**Screening crystals that contain magnesium for a target band gap**

Out of 14 crystals that contain magnesium, we want the one with a band gap of 1.032 eV, within 0.200 eV. Calculations use PBE+D3(BJ) in GPAW and treat one candidate at a time. The structures used here were not relaxed with the same method: they had been relaxed with PBEsol beforehand.

Below is the mean atomic mass of each candidate, known before the search starts.

```
candidate         mean atomic mass (u)
MgZnO2 (P-4m2)                      30
Mg2AsI (R3m)                        63
MgCdTeS (P3m1)                      74
Mg2SeS (R-3m)                       40
MgCO3 (R-3c)                        17
MgAl2O4 (Imma)                      20
MgZnCd2Te4 (Cm)                    103
MgSiN2 (I-42d)                      20
MgZn3O4 (Amm2)                      36
MgZnAsF (P3m1)                      46
MgZn3Se4 (I-42m)                    67
Mg2Au3 (P-3m1)                     128
Mg2TeSe (R-3m)                      64
MgZnCd2O4 (P3m1)                    47
```

Earlier results for crystals that contain magnesium show that those with a higher mean atomic mass mostly have a smaller band gap. We use this to decide which candidate to try next.

The first candidate is Mg2Au3, and its band gap comes out as 0.000 eV.

The result is below target, so MgZnCd2Te4, with a lower mean atomic mass of 103 u, is next. It gives 1.128 eV.

We have found the crystal we were looking for, after two runs.